## Selection of a crystal with a target effective electron mass from crystals of two elements

Among 9 crystals of two elements, a crystal is sought whose effective electron mass equals 0.28 mₑ to within 0.02 mₑ. Candidates are calculated one after the other with PBE in Quantum ESPRESSO 7.5. All values refer to crystal structures that had been relaxed with PBEsol in an earlier step.

For each candidate, the band gap has been obtained in earlier calculations. These values are as follows.

\begin{tabular}{lrr}
\hline
candidate & structure & band gap (eV) \\
\hline
In2O3 & P-3m1 & 0.766 \\
La2O3 & Ia-3 & 3.572 \\
AlAs & zinc blende & 1.443 \\
B2Te5 & I4/m & 0.630 \\
YF3 & ReO3 type & 7.314 \\
SiC & zinc blende & 1.363 \\
Sc2O3 & R-3c & 4.277 \\
SiO2 & C222\_1 & 5.623 \\
GeO2 & P6\_222 & 3.290 \\
\hline
\end{tabular}

Among crystals of two elements, a larger band gap has mostly gone with a larger effective electron mass in earlier results, and the search makes use of this.

Starting with La2O3, the calculation gives an effective electron mass of 0.67 mₑ. As the value exceeds the target, the next candidate is chosen with a smaller band gap. This is AlAs (1.443 eV), which yields 0.32 mₑ. A straight line through the last two results puts the target at a band gap of about 1.200 eV. SiC comes nearest among those left, at 1.363 eV. It gives 0.29 mₑ. This identifies the crystal sought, after three runs.